Which value of the share of Al replaced by In brings Al (fcc) to the wanted density

The question was what share of Al replaced by In brings the density of Al (fcc) to 6.848 g/cm³, give or take 0.200 g/cm³. I searched for the answer with PBE in the unnamed plane-wave code. I can't choose the setting freely. The runs can be done at 0, 25, 50, 75 and 100 % and at no other values.

At 0 %, the first result was 2.712 g/cm³. The value from my first run was too low, and that run had used the last setting available in that direction. That left one side only, so I tried 50 % and got 5.299 g/cm³. A straight line through the last two runs reaches the target at about 80 %. The nearest setting I could use was 75 %, and it gave 6.162 g/cm³. Following a straight line through the last two results, I expected the target near 95 %. So I tried 100 %, the nearest setting, and got 6.919 g/cm³. Close enough to the target, so I stopped here.